## Screening sheets that contain tellurium by minimum direct gap

Search over 14 sheets that contain tellurium for a minimum direct gap of 0.809 eV, within 0.040 eV. One r2SCAN+rVV10 calculation per candidate, run in VASP. The table lists the mean nearest-neighbour distance of each candidate, taken from earlier calculations.

```
candidate                            form  mean nearest-neighbour distance (Å)
SnTe                             3 layers                                 2.93
ScGeBiTe4                    single layer                                 2.95
WTeS                         single layer                                 2.53
Mo2Te3S                          2 layers                                 2.56
Pb2TeSe                      single layer                                 2.94
W2Te3S                           2 layers                                 2.56
Ge4TeSe3                     single layer                                 2.55
InGeSbTe4                    single layer                                 2.94
MoTeSe                       single layer                                 2.60
ScTeCl                       single layer                                 2.45
PbSb2Te4                         2 layers                                 3.09
BiTeCl                           3 layers                                 2.97
GaBi2SbTe6                   single layer                                 2.91
MoTe2       turned 180°, Te over a hollow                                 2.72
```

Among sheets that contain tellurium, a larger mean nearest-neighbour distance has mostly gone with a smaller minimum direct gap in earlier results. The search uses this to pick candidates.

The first candidate is W2Te3S. Its minimum direct gap comes out as 1.141 eV.

Too high. MoTe2, whose mean nearest-neighbour distance is 2.72 Å, is larger in mean nearest-neighbour distance and gives 1.149 eV.

The result for MoTe2 moved away from the target, against the rule of thumb. Mean nearest-neighbour distance is not all that counts. The search continues. To bring the value down, GaBi2SbTe6 is chosen for its larger mean nearest-neighbour distance (2.91 Å). Result: 0.901 eV.

A linear estimate puts the target at a mean nearest-neighbour distance of about 2.98 Å. BiTeCl comes nearest with 2.97 Å and yields 0.583 eV.

From the last two results on a straight line, the target lies at about 2.93 Å in mean nearest-neighbour distance. The run on SnTe (2.93 Å) gives 0.789 eV.

This crystal is the one that was looked for, and the search ends.